Calculations with PET-MAD-S 1.6 in UPET 0.3.1 are used to find, among 15 crystals that contain titanium, one whose Debye temperature equals 474 K within 20 K. One candidate is calculated at a time. Each candidate's mean nearest-neighbour distance has already been calculated. The values are given in the table below.

```
candidate             mean nearest-neighbour distance (Å)
Hf3TiN4 (Cmmm)                                       2.22
ZrTi2N3 (Immm)                                       2.14
TiZnI6 (R-3)                                         2.77
Ti4TaW3C4 (Cm)                                       2.10
Hf2Ti2SeS7 (Cm)                                      2.46
Ba2ZrTiO6 (Fm-3m)                                    2.18
Ti3VWSi3 (P6_322)                                    2.53
HfTi2N3 (P-3m1)                                      2.16
TiTa2Nb2Ru5 (P4/mmm)                                 2.70
TiWSiC (R3m)                                         2.24
ZrTi2TaSi8 (Amm2)                                    2.51
TiWSi2 (Pmm2)                                        2.61
TiCu2HgTe4 (I-42m)                                   2.62
ZrTi2Nb2N5 (R3m)                                     2.18
TiV (Pmmn)                                           2.57
```

Among crystals that contain titanium, a larger mean nearest-neighbour distance has mostly gone with a lower Debye temperature in earlier results, and the search uses this as a guide.

The search starts with ZrTi2Nb2N5, which gives 582 K.

To bring the result down, a crystal with a larger mean nearest-neighbour distance is chosen, namely TiWSiC at 2.24 Å, and it yields 470 K.

The result is close enough to 474 K, so this is the crystal that was looked for. The search took two runs.